# Matching a prescribed longitudinal speed of sound within crystals that contain niobium

This section identifies which of 11 crystals that contain niobium has a longitudinal speed of sound of 7.285 km/s, within 0.200 km/s. The longitudinal speed of sound is calculated for one candidate at a time with r2SCAN in GPAW.

The candidates and their previously known mean atomic mass are as follows.

<table>
<tr><th>candidate</th><th>structure</th><th>mean atomic mass (u)</th></tr>
<tr><td>NbP</td><td>I4_1md</td><td>61.94</td></tr>
<tr><td>NbFeSb</td><td>half-Heusler</td><td>90.17</td></tr>
<tr><td>NbS</td><td>I4_1md</td><td>62.48</td></tr>
<tr><td>Nb3Pt</td><td>Pm-3n</td><td>118.45</td></tr>
<tr><td>NbAu3Te3Se</td><td>R3m</td><td>143.20</td></tr>
<tr><td>NbSi</td><td>Cmmm</td><td>60.50</td></tr>
<tr><td>Li3NbTe3Se</td><td>R3m</td><td>71.94</td></tr>
<tr><td>NbS</td><td>NiAs type</td><td>62.48</td></tr>
<tr><td>NbCoRu2</td><td>P4/mmm</td><td>88.49</td></tr>
<tr><td>NbC</td><td>WC type</td><td>52.46</td></tr>
<tr><td>NbAl</td><td>Cmmm</td><td>59.94</td></tr>
</table>

In earlier work on crystals that contain niobium, crystals with a higher mean atomic mass were mostly found to have a lower longitudinal speed of sound. The search uses this tendency to select candidates.

The first candidate is NbS (NiAs type), with a longitudinal speed of sound of 7.020 km/s. As the result falls short of the target, the next candidate has a lower mean atomic mass. This is NbSi, at 60.50 u, which gives 6.677 km/s. The calculation for NbSi contradicts the rule of thumb, moving the result away from the target. Other factors besides the mean atomic mass play a role, and the search continues. A result below the target calls for a crystal with a lower mean atomic mass. The next candidate, NbC (52.46 u), gives 7.278 km/s. The result matches the target of 7.285 km/s within the tolerance, so this is the crystal that was looked for.